Among 11 crystals of four elements, a crystal is sought with a band gap of 2.06 eV, within a tolerance of 0.10 eV. The band gap of each candidate is calculated in turn with HSE06, using VASP 6.6.1. Relaxation of the crystal structures was carried out in advance with r2SCAN.

For each candidate, the mean atomic mass is already available and is listed below.

| candidate | structure | mean atomic mass (u) |
|---|---|---|
| Cu2HgSiO4 | Pmn2_1 | 52.5 |
| Mg2Zn2CdO5 | R3m | 37.2 |
| HfV2SiC4 | P3m1 | 44.6 |
| Mg4ZnNi3O8 | P-6m2 | 29.2 |
| In3BP2N2 | P-4m2 | 55.7 |
| ZnBePb2As4 | P1 | 98.6 |
| La2MgTiO6 | P4/mmm | 44.6 |
| Ga2SbAs2P | Imm2 | 73.7 |
| Sc3AlCd2O8 | R-3m | 36.8 |
| CaFeClO2 | C2/m | 32.7 |
| YSc2InN4 | P4/mmm | 43.7 |

In earlier results for crystals of four elements, the mean atomic mass and the band gap mostly move in opposite directions, those with a higher mean atomic mass having a smaller band gap. This serves as a guide to the choice. YSc2InN4 is calculated first and gives 1.20 eV. This result is too low, so a crystal with a lower mean atomic mass is taken next: CaFeClO2, with a mean atomic mass of 32.7 u. It gives 2.83 eV. On a linear estimate, the target should be met at a mean atomic mass near 37.9 u. Mg2Zn2CdO5, with a mean atomic mass of 37.2 u, is the nearest of the remaining crystals and gives 2.09 eV. Accordingly, this is the crystal that was looked for, and no further candidates need be examined.